The question here is at which biaxial strain in the (0001) plane the density of Ca5ZnO6 (P-6m2) reaches 3.030 g/cm³, within 0.010 g/cm³. We answer it with rigid-ion Morse calculations in LAMMPS. The available settings are limited to -1.5, 0, +1.5 and +3 %.

The first run, at +1.5 %, gives 3.057 g/cm³.

Our current value is too high, and stretching a crystal usually lowers its density. The search therefore moves to +3 %, which gives 2.982 g/cm³.

The target of 3.030 g/cm³ sits between the results for +1.5 % and +3 %, two neighbouring settings, but neither comes within the tolerance. The search therefore ends with no setting found. The closer result belongs to +1.5 % at 3.057 g/cm³, and a straight line between the two gives about +2.0 % as the point where the target would be met.